Finding the right biaxial strain in the (001) plane for a chosen strain normal to the plane in AlIn3N4 (Pm)

At which biaxial strain in the (001) plane does the strain normal to the plane of AlIn3N4 (Pm) reach -2.549 %, within 0.300 %? Calculations with PET-OMAD-S in UPET can answer this. Runs were possible at a fixed set of settings only. These were -3, -1.5, +1.5 and +3 %.

At -1.5 %, the calculation gives 1.288 %.

The search tries +3 % next and gets -2.416 %. The reason for this choice is simple. The value was too high, and a crystal that is stretched in a plane usually gets thinner across it.

The value is within the tolerance. No further runs are needed.